**Tuning the mean nearest-neighbour distance of Ba3HfTi2O9 (Pmm2) by biaxial strain in the (001) plane**

This search aimed to find the biaxial strain in the (001) plane that brings the mean nearest-neighbour distance of Ba3HfTi2O9 (Pmm2) to 2.1161 Å, within 0.0010 Å. All runs used r2SCAN in VASP. Calculations could be set up at -0.8, 0, +0.8 and +1.6 % and at no other settings.

A first run was made at 0 % and gave 2.1239 Å.

Because stretching a crystal usually moves its atoms apart and the last result was too high, the next setting followed directly: -0.8 %. Its run gave 2.1165 Å.

With that, the target was met and the search was closed.